### Tuning the minimum direct gap of AlPS4 (I222) by biaxial strain in the (001) plane

For AlPS4 (I222) I looked for the biaxial strain in the (001) plane that gives a minimum direct gap of 2.998 eV, accepting a deviation of up to 0.004 eV. The calculations were done with r2SCAN+D3(BJ) in VASP 6.6.1. The settings open to me are 0, +0.8, +1.6 and +2.4 %. Nothing in between can be run.

My first setting was +2.4 %, which gives 2.969 eV. I began at one end of the available settings. The value was too low, so the only settings left to try were on one side, and I continued with +0.8 %. It gave 3.025 eV. A straight line through the last two runs reaches the target at about +1.57 %. The nearest available setting is +1.6 %, which gives 2.998 eV. This value is acceptable, and I stopped the search.